### Which of the crystals that contain boron has the transverse speed of sound we are after

Which of the 9 crystals that contain boron has a transverse speed of sound of 3.06 km/s, give or take 0.06 km/s? I checked one candidate at a time with PET-OMAD-S calculations in UPET. Earlier calculations already give the mean nearest-neighbour distance of every candidate, listed below.

| candidate | structure | mean nearest-neighbour distance (Å) |
|---|---|---|
| ScAlGaBP4 | Pm | 2.184 |
| LaB2C2 | P4/mbm | 1.791 |
| InB5Sb5As | Cm | 2.252 |
| AlBAsN | R3m | 1.789 |
| Nb3BC | Pmc2_1 | 2.160 |
| BAs | wurtzite | 2.065 |
| B5P3N2 | R3m | 1.730 |
| GaBAs2 | R3m | 2.173 |
| InB3P4 | I-42m | 2.049 |

To choose, I relied on what earlier results show for crystals that contain boron: where the mean nearest-neighbour distance is larger, the transverse speed of sound is mostly lower.

BAs came first and gave 4.50 km/s.

The value was above the target. Going to a larger mean nearest-neighbour distance meant ScAlGaBP4, at 2.184 Å, which gave 3.24 km/s.

Too high, so I picked InB5Sb5As, whose mean nearest-neighbour distance of 2.252 Å is larger. Its result was 2.93 km/s.

Unfortunately, the search ended without finding it. What the results and the search rule point to is a mean nearest-neighbour distance between 2.184 Å and 2.252 Å, and there is no untested candidate left in that range. The closest value was that of InB5Sb5As, at 2.93 km/s.